### Selecting from crystals of space group Cmc2_1 that contain nitrogen by their band gaps

The aim of this search is to find which of 14 crystals of space group Cmc2_1 that contain nitrogen has a band gap of 0.435 eV, within 0.100 eV. The band gap is calculated with PBE in GPAW 26.7.0 for one candidate at a time. The crystal structures were not relaxed with the method used for the properties but, in a preceding step, with PBEsol. For all candidates the mean atomic mass is available in advance, as shown below.

| candidate | mean atomic mass (u) |
|---|---|
| Al2InN3 | 35.1 |
| GaIn2N3 | 56.9 |
| TaNb2N5 | 54.6 |
| Ga3As2N | 62.2 |
| InB2N3 | 29.7 |
| Ti2SN2 | 31.2 |
| Ti2N2O | 27.9 |
| Si2N2O | 20.0 |
| YGa2N3 | 45.1 |
| Ti2SeN2 | 40.5 |
| ScIn2N3 | 52.8 |
| AlIn2N3 | 49.8 |
| Al2GaN3 | 27.6 |
| AlGaInN3 | 42.3 |

For crystals of space group Cmc2_1 that contain nitrogen, it is known from earlier results that the mean atomic mass and the band gap mostly move in opposite directions: those with a higher mean atomic mass tend to have a smaller band gap. This served as a guide in choosing. The search begins with TaNb2N5, for which the calculation gives 0.901 eV. This is too high, so a crystal with a higher mean atomic mass is tried next: GaIn2N3, whose mean atomic mass is 56.9 u. It gives 0.385 eV. The result agrees with the target of 0.435 eV within the tolerance, and the search among the crystals ends here.